Among 9 crystals that contain carbon, which one has a shear modulus close to 115.40 GPa? We accept anything within 6.00 GPa. Each run is a PBEsol calculation in the unnamed plane-wave code. We start from what earlier calculations give us. That is the formation energy of every candidate, listed below.

```
candidate  structure  formation energy (eV/atom)
Ta2WCN2         Amm2                       -0.91
TaNbCN         P-6m2                       -0.81
Ta3VCN3         P3m1                       -1.05
TaWSi2C4        P3m1                        0.13
ZrTa4C5         C2/m                       -0.76
HfWC            P3m1                       -0.45
HfTiC2      I4_1/amd                       -0.91
Na5LiC6         Imm2                        0.27
ZrTa6C7         R-3m                       -0.73
```

Earlier results for crystals that contain carbon show a trend. Those with a higher formation energy mostly have a lower shear modulus. We use this to guide the choice.

First up is Na5LiC6, which gives 12.02 GPa. The result is too low, so the next formation energy should be lower. HfWC has -0.45 eV/atom. It gives 114.69 GPa. This is close enough to 115.40 GPa. So this crystal is the one we wanted.